Adjusting the biaxial strain in the (100) plane until TiNbGe2 (Amm2) has the wanted density of states at the Fermi level

The task is to find the biaxial strain in the (100) plane at which TiNbGe2 (Amm2) has a density of states at the Fermi level of 0.425 states/eV per atom, within 0.007 states/eV per atom. I use PBEsol calculations in VASP 6.6.1 for it. The available runs cover -0.75, 0, +0.75 and +1.5 %, with nothing in between.

The first run, at +1.5 %, gives 0.563 states/eV per atom. The first run was made at an extreme of the available settings, and the value obtained was too high. Only the settings on one side therefore remain, and +0.75 % is taken next. It gives 0.503 states/eV per atom. From the last two runs, a linear estimate gives about -0.23 %. The nearest available setting is 0 %, and there I get 0.457 states/eV per atom. Drawing a straight line through the last two results, I expect the target near -0.52 %. I run the nearest available setting, -0.75 %, and get 0.428 states/eV per atom. That is within the tolerance, and the search stops here.

I put all the runs described so far into the following table, in the order I made them.

```
strain (%)  DOS at the Fermi level (states/eV per atom)
1.5                                               0.563
0.75                                              0.503
0                                                 0.457
-0.75                                             0.428
```